# Screening films that contain oxygen for a target band gap

The aim is to find which of 9 films that contain oxygen has a band gap of 4.3 eV, within 0.1 eV. The band gap is calculated with PBE in CP2K 2026.2, one candidate at a time. Previous calculations supply the mean nearest-neighbour distance of all candidates, as shown in the table below.

```
candidate,crystal structure,film,mean nearest-neighbour distance (Å)
SiO2(001),–,"9 Å, O at the surface",1.6006
ZrHfS2O2(010),–,"7 Å, S at the surface",2.1816
ScTaO4(100),Cmmm,13.4 Å,1.9185
WMoO4(010),Cmmm,14.0 Å,1.9583
Cd2SnO4(010),–,"10 Å, Cd at the surface",2.1359
ZrO2(100),–,"7 Å, O at the surface",2.0299
ZnCdO2(110),P4/mmm,6.9 Å,2.1964
YTaO4(010),P2_1/c,7.4 Å,1.9624
GeO2(100),rutile,4.4 Å,1.8424
```

Among films that contain oxygen, a larger mean nearest-neighbour distance has mostly gone together with a smaller band gap in earlier results, and the search uses this as a guide.

Starting with ScTaO4(100), we obtain 1.1 eV.

To raise the value toward the target, we move to a smaller mean nearest-neighbour distance with SiO2(001), whose mean nearest-neighbour distance is 1.6006 Å. Its result is 4.3 eV.

This crystal is therefore the one that was looked for, and the search ends here.